Here we search for a shear modulus of 133.9 GPa, within 7.0 GPa, among 11 crystals that contain vanadium. Candidates are calculated one at a time with PBEsol in Quantum ESPRESSO. We start from the formation energy of each candidate, which earlier calculations provide. The values are collected below.

```
candidate  structure  formation energy (eV/atom)
VW3N4          P-6m2                      −0.607
TaV2B6          R-3m                      −0.748
TiVN          P4/nmm                      −1.357
VGaFe2       Heusler                      −0.355
Ti2VCN2       I4/mmm                      −1.465
TaV2W        Heusler                      −0.025
TaV2N3           R32                      −1.367
Ti2VC3        I4/mmm                      −0.787
VBS4             I-4                      −0.437
ZrVC2            R3m                       0.029
VAl3          I4/mmm                      −0.288
```

For crystals that contain vanadium, a higher formation energy mostly goes with a lower shear modulus, according to earlier results. This helps us decide which candidate to try. We start with TaV2W. Its shear modulus is 60.2 GPa. That is too low, so the next candidate should have a lower formation energy: VBS4, with −0.437 eV/atom. It gives 12.3 GPa. With VBS4, the result moved the wrong way. The rule of thumb does not always hold, so other things besides the formation energy matter. The search continues. Since we are below the target, we move to a lower formation energy and try TiVN, with a formation energy of −1.357 eV/atom. This gives 137.5 GPa. That meets the target of 133.9 GPa within the tolerance, so this is the crystal we wanted.